# A crystal with a chosen elastic constant C33 among crystals that contain iodine

Which of 9 crystals that contain iodine has an elastic constant C33 of 16.6 GPa, within 0.3 GPa? Runs with optB88-vdW in CP2K test one candidate at a time. The volume per atom of every candidate is known from earlier calculations:

```
candidate  structure  volume per atom (Å³)
Ge3I4Br2       P-3m1                35.244
CdIBr           P3m1                33.345
GeIBr           P3m1                33.473
CsRbICl         P4mm                47.452
Ge3I5Br         P3m1                36.548
BaIBr           P3m1                45.709
SrIBr           P3m1                40.975
SnIBr           P3m1                38.719
AuI         P4_2/ncm                33.142
```

For crystals that contain iodine, earlier results link volume per atom and elastic constant C33. A larger volume per atom mostly comes with a lower elastic constant C33. The choice below follows this.

First candidate: BaIBr. Its elastic constant C33 comes out at 11.8 GPa. Below the target. Next candidate: SrIBr, with a smaller volume per atom of 40.975 Å³. Result: 16.9 GPa. This crystal meets the target. The search is complete.